### Adjustment of biaxial strain in the (001) plane to reach a specified volume per atom for Si11Sn (P-4m2)

A target volume per atom of 21.417 Å³ for Si11Sn (P-4m2), within 0.040 Å³, is approached by varying the biaxial strain in the (001) plane, with each run computed using r2SCAN in VASP 6.6.1. The accessible settings were limited to 0, +1, +2 and +3 %, and no intermediate values were considered.

At 0 %, a value of 21.168 Å³ is obtained. The value obtained so far was too low. Since stretching a crystal usually gives it more volume, the search was moved to +2 %, where 21.692 Å³ was obtained.

From a straight line through the two most recent results, the target is expected at about +1.0 %. At +1 %, the nearest available setting, 21.431 Å³ is obtained. The target of 21.417 Å³ is thus met within the tolerance, and no further runs were required.